The goal is a density of 9.844 g/cm³ for Ni3Pd (Fm-3m), within 0.020 g/cm³, by adjusting the pressure. The runs below were done with PBE in VASP 6.6.1. Of all the settings one might want, only 0, 2.5, 5 and 7.5 GPa can actually be computed.

The first calculation is at 0 GPa and yields 9.601 g/cm³. So far the result is too low, and because pressure raises the density, the search moves to 2.5 GPa. That run gives 9.733 g/cm³. The linear estimate from the last two runs is about 4.6 GPa. The nearest setting I can use is 5 GPa, and it gives 9.858 g/cm³. This result is close enough to 9.844 g/cm³, and the search ends after three runs.